**Adjusting the thickness of a film with (10-10) faces to obtain a target minimum direct gap for MgTe (wurtzite)**

The question addressed here was at which thickness of a film with (10-10) faces the minimum direct gap of MgTe (wurtzite) would equal 3.244 eV to within 0.009 eV. It was answered with HSE06@PBE calculations in GPAW. All crystal structures had been relaxed with r2SCAN before these calculations. The grid of settings comprised 4, 7.9, 11.9 and 15.8 Å only.

At 15.8 Å, the initial calculation yielded 3.221 eV.

A value that was too low came from the first run, which used an extreme setting. The remaining settings all lay on one side, so 7.9 Å was taken next, with a result of 3.297 eV.

The target lay between the results at 7.9 Å and 15.8 Å, so the next run was made at 11.9 Å, between them. It gave 3.243 eV.

This was within the tolerance, and the search ended.